Can one of 15 crystals that contain silicon reach a volume per atom of 11.6 Å³? A match within 0.5 Å³ counts. We test candidates one after another with MS2, run in VASP. Here are the candidates with their mean atomic mass, which is already known.

```
candidate       structure  mean atomic mass (u)
Si7Sn               P-43m                    39
Hf2WSiO8               P2                    58
Si3Sb4              Fd-3m                    82
SiC                P6_3mc                    20
YSc2AlSi4O14           C2                    25
Si2GeC              P-4m2                    35
Si3Sn               P-4m2                    51
MgSiO3                R-3                    20
TaMoSi              P-62m                   102
TiNbSiC               R3m                    45
RuSi            CsCl type                    65
NiSi                 Pmmn                    43
HfWSi4               F222                    79
SiGe          zinc blende                    50
Zr3Si5C8              P-4                    32
```

A rule of thumb guides the next pick. In earlier results for crystals that contain silicon, those with a higher mean atomic mass mostly have a larger volume per atom. First up is SiGe, with a volume per atom of 21.4 Å³. Too high. SiC has a lower mean atomic mass, namely 20 u, so it comes next. It gives 10.3 Å³. A linear estimate points to a mean atomic mass near 24 u. The nearest remaining candidate is YSc2AlSi4O14, with 25 u. Its result is 11.4 Å³. So the search has found its crystal. It took three runs.